Search over share of Ga replaced by Al for a specified density of GaN (wurtzite)

The aim is to establish, by PBEsol calculations in VASP 6.6.1, the share of Ga replaced by Al at which the density of GaN (wurtzite) equals 4.44 g/cm³ to within 0.10 g/cm³. Only the settings 0, 12.5, 50, 75 and 100 % are available for calculation.

The initial run was made at 75 % and gave 4.01 g/cm³.

That is too low. To establish the direction, a second run at 12.5 % was made, giving 5.79 g/cm³.

A straight line through the last two runs reaches the target at about 60 %. The nearest available setting is 50 %, which gives 4.74 g/cm³.

The search ends without a match. Settings 50 % and 75 % are adjacent and bracket the target of 4.44 g/cm³, yet both fall outside tolerance. 50 % comes closest with 4.74 g/cm³, and linear interpolation places the target at roughly 60 %.